Si (diamond): the biaxial strain in the (001) plane is sought at which the in-plane stress equals 1.75 GPa within 0.20 GPa. Runs use EDIP in LAMMPS. Runs are available only at -1, -0.5, +0.5 and +1 %.

At −0.5 % the result is −0.96 GPa. Current result: too low. Because more stretching needs more tensile stress, the search moves to +1 %. Result: 1.81 GPa. This is within tolerance. The search ends.